Question: at which biaxial strain in the (0001) plane does the in-plane stress of Si3Ge (P3m1) reach 2.596 GPa, within 0.500 GPa? Calculations with Tersoff in LAMMPS are used to answer it. The available settings are restricted to -2.4, -1.2, +1.2 and +2.4 %.

Run 1 is made at −1.2 %. Result: −2.576 GPa. The current value is too low. Since more stretching needs more tensile stress, the next run moves to +1.2 %, which gives 2.407 GPa. With this result inside the tolerance of the target, the search is complete.